**Finding a crystal with a chosen gap between filled and empty levels among phosphorus-doped crystals that contain nitrogen**

The question is which of 13 phosphorus-doped crystals that contain nitrogen reaches a gap between filled and empty levels of 1.885 eV, to within 0.100 eV. Each candidate is calculated in turn using PBE in VASP 6.6.1. The table below lists the change in volume per atom of every candidate, taken from earlier calculations.

| candidate | crystal structure | defect | change in volume (%) |
|---|---|---|---|
| NiN2O6 | Pa-3 | P-doped, cell of 36 atoms | 3.59 |
| InN | wurtzite | P-doped, cell of 36 atoms | 2.90 |
| Ga2InN3 | P3m1 | P-doped, cell of 36 atoms | 3.43 |
| InAlN2 | Cm | P-doped, cell of 36 atoms | 3.31 |
| AlGa2N3 | Cm | P-doped, cell of 36 atoms | 3.76 |
| Na2LiC3N3O3 | Cm | P-doped, cell of 36 atoms | 5.26 |
| Ga2AsN | P3m1 | P-doped, cell of 32 atoms | -1.01 |
| Ga5InN6 | R3 | P-doped, cell of 24 atoms | 5.07 |
| GaN | zinc blende | P-doped, cell of 32 atoms | 4.00 |
| Ta3Al3N8 | R-3m | P-doped, cell of 28 atoms | 4.02 |
| Al2GaN3 | P3m1 | P-doped, cell of 48 atoms | 2.87 |
| BN | wurtzite | P-doped, cell of 36 atoms | 5.08 |
| AlGa4InN6 | P3m1 | P-doped, cell of 48 atoms | 2.76 |

The choice was guided by earlier results for phosphorus-doped crystals that contain nitrogen, among which those with a larger change in volume per atom mostly also have a larger gap between filled and empty levels.

1. Starting with P-doped InN, the calculated gap between filled and empty levels is 0.000 eV.
2. Since the value is too low, the next candidate is P-doped BN, with a larger change in volume per atom of 5.08 %. Its result is 4.234 eV.
3. A straight line through the last two results puts the target at a change in volume per atom of about 3.87 %. Of the remaining candidates, P-doped AlGa2N3 comes nearest (3.76 %), and it gives 1.855 eV.

The search stopped here, since this crystal gives the required value within the tolerance.